# Search among crystals of space group P-3m1 that contain silicon for a specified formation energy

Which of 8 crystals of space group P-3m1 that contain silicon has a formation energy of -0.60 eV/atom, to within 0.02 eV/atom? Candidates are calculated one after another with LDA in CP2K 2026.2.

For all candidates, the mean atomic mass is available in advance, as shown below.

```
candidate	mean atomic mass (u)
SiGe	50
YCd2Si2	74
Co2NiSi6	38
AlCo2Si2	40
SiGe2	58
Al2SiPbO6	39
Si2Sn	58
YAl2Si2	40
```

Among crystals of space group P-3m1 that contain silicon, earlier results indicate that a higher mean atomic mass mostly goes with a higher formation energy. The choice of candidates follows this trend.

1. The search begins with SiGe, for which the calculated formation energy is 0.03 eV/atom.
2. With the value too high, AlCo2Si2 is chosen next for its lower mean atomic mass of 40 u. The calculation returns -0.59 eV/atom.

AlCo2Si2 meets the target, with -0.59 eV/atom, after two runs.